Screening of crystals that contain oxygen for a target band gap

Which of 13 crystals that contain oxygen has a band gap of 3.0 eV, within 0.2 eV? Candidates are calculated one after another with PBE+D3(BJ), run in Quantum ESPRESSO 7.5. A separate PBEsol relaxation preceded these calculations. Known in advance for all candidates is the mean atomic mass, given in the following table.

| candidate | structure | mean atomic mass (u) |
|---|---|---|
| BaAg2O2 | I4_1/amd | 77 |
| KAgO2 | Cmcm | 45 |
| KLaSi2O6 | Pmn2_1 | 33 |
| Al2SnO5 | Cmcm | 32 |
| Si3GeO8 | P2/m | 24 |
| SiO2 | P6_3/mmc | 20 |
| Ca2Mg2OF6 | Pmmn | 24 |
| CuAsC2O6 | R-3 | 26 |
| Si2N2O | Cmc2_1 | 20 |
| Ca4Bi2O | I4/mmm | 85 |
| AlInO3 | R32 | 38 |
| SnSiO4 | F-43m | 35 |
| SnO2 | P6_222 | 50 |

The choice was guided by earlier results for crystals that contain oxygen: where the mean atomic mass is higher, the band gap is mostly smaller.

The search starts with Al2SnO5, for which a band gap of 3.3 eV is obtained. The value lies above the target. A higher mean atomic mass is therefore sought, and SnSiO4, at 35 u, gives 3.0 eV. The crystal sought has been found.